## Screening crystals that contain nitrogen by minimum direct gap

This search looks for a crystal among 11 crystals that contain nitrogen whose minimum direct gap comes to 1.732 eV, to within 0.100 eV. Each is calculated in turn with RPBE in Quantum ESPRESSO.

Available beforehand: mean atomic mass for every candidate.

| candidate | mean atomic mass (u) |
|---|---|
| YAlN2 (R-3m) | 35.98 |
| Al2GaInN4 (P-42m) | 36.82 |
| AlGaInN3 (P3m1) | 42.26 |
| ScAlN2 (P3m1) | 24.99 |
| ScAlN2 (P-4m2) | 24.99 |
| BN (wurtzite) | 12.41 |
| Al2InBN4 (P-42m) | 29.45 |
| GaAlN2 (P-4m2) | 31.18 |
| B4PN3 (P-43m) | 14.53 |
| B2PN (R3m) | 16.65 |
| ScInN2 (P4/mmm) | 46.95 |

Guide for the selection: in earlier results for crystals that contain nitrogen, mean atomic masses and minimum direct gaps mostly move in opposite directions.

First candidate: Al2InBN4. Minimum direct gap: 1.888 eV. The result is above target, so GaAlN2, with a higher mean atomic mass of 31.18 u, is next. It gives 2.652 eV. GaAlN2 moves away from the target despite its mean atomic mass. The rule of thumb is only rough. Result too high. Next candidate YAlN2, mean atomic mass 35.98 u, higher than before. Result 2.240 eV. The last two points, joined by a straight line, reach the target at mean atomic mass ≈ 41.90 u. Next AlGaInN3 (42.26 u): 0.734 eV. A straight line through the last two results puts the target at a mean atomic mass of about 38.10 u. Closest remaining: Al2GaInN4 (36.82 u), giving 1.748 eV. This crystal is the one the search was looking for.